Among 15 crystals of space group I4/mmm, one with a density of 6.02 g/cm³ is sought. The tolerance is 0.40 g/cm³. Candidates are calculated one after the other with PBEsol in Quantum ESPRESSO.

For all candidates, the mean atomic mass is known in advance. The values follow.

| candidate | mean atomic mass (u) |
|---|---|
| Sn4PbTe4Se | 127 |
| SrCu2S2 | 56 |
| NbW4 | 166 |
| SnPb4Se5 | 134 |
| Hf5C2N3 | 96 |
| Mg2CdPbF8 | 43 |
| PtBi2 | 204 |
| Au2SeO2 | 101 |
| AlO | 21 |
| TlPd3 | 131 |
| CaAu2Si2 | 98 |
| Co4Rh | 68 |
| Ca2Bi | 96 |
| V2TlS2 | 74 |
| Sr2WO4 | 60 |

The candidates are crystals of space group I4/mmm. For such crystals of space group I4/mmm, earlier results link a higher mean atomic mass with a higher density in most cases. The choice relies on this link.

1. A first calculation for Sr2WO4 gives 7.27 g/cm³.
2. Too high. The next pick is Mg2CdPbF8, whose mean atomic mass is lower, at 43 u. The result is 5.75 g/cm³.

That is the crystal looked for. No further candidates are needed.